**Finding the biaxial strain in the (0001) plane that gives SnS2 (CdI2 type) a target minimum direct gap**

We run CP2K with LDA at several values of the biaxial strain in the (0001) plane until the minimum direct gap of SnS2 (CdI2 type) lies within 0.03 eV of 1.57 eV. We restrict the calculations to the settings -2.4, -1.6, -0.8 and 0 %, since the setup admits no others.

Starting at 0 %, we find 1.34 eV. The first run uses the outermost setting and returns a value that is too low, so every remaining candidate lies on one side of it. The next run uses -1.6 % and gives 1.80 eV.

The last two runs define a line that meets the target at roughly -0.80 %. We take the nearest setting, -0.8 %, and get 1.57 eV. The value falls within the tolerance. We stop the search.